## Finding a crystal with a wanted electron affinity among films with (110) faces

Which of 12 films with (110) faces has an electron affinity of 4.0 eV, within 0.1 eV? We compute the electron affinity one candidate at a time with PBE+D3 in VASP. The geometries come from an earlier PBE relaxation.

The table lists the band gap of each candidate, taken from earlier calculations.

| candidate | crystal structure | film | band gap (eV) |
|---|---|---|---|
| CuInS2(110) | I-42d | 5.9 Å | 0.9 |
| InSb(110) | zinc blende | 11.7 Å | 0.5 |
| InCuSe2(110) | I-42d | 8.3 Å | 0.6 |
| MgZnO2(110) | P4/mmm | 8.6 Å | 1.2 |
| RbKCl2(110) | P4/mmm | 19.7 Å | 4.8 |
| CdO(110) | zinc blende | 10.9 Å | 0.5 |
| NaS2(110) | I-42d | 10.3 Å | 1.8 |
| SiC(110) | zinc blende | 10.8 Å, H-capped | 1.8 |
| GaCuSe2(110) | I-42d | 8.0 Å | 1.0 |
| CuBr(110) | zinc blende | 12.1 Å | 1.2 |
| SiCO4(110) | C222_1 | 4.5 Å | 6.3 |
| SiO2(110) | C222_1 | 13.1 Å | 1.6 |

Earlier results for films with (110) faces show that those with a larger band gap mostly have a smaller electron affinity, which guides the choice. The first candidate is SiCO4(110), with an electron affinity of 2.2 eV. Too low. Next is NaS2(110), with the smaller band gap of 1.8 eV, giving 3.6 eV. Since the value is too low, we pick MgZnO2(110) with its smaller band gap (1.2 eV) and obtain 3.4 eV. Contrary to the rule of thumb, MgZnO2(110) moved the result away from the target. The band gap alone does not decide, and the search continues. Since the value is too low, we pick InSb(110) with its smaller band gap (0.5 eV) and obtain 4.0 eV. This lies close enough to the target of 4.0 eV, which makes this crystal the answer.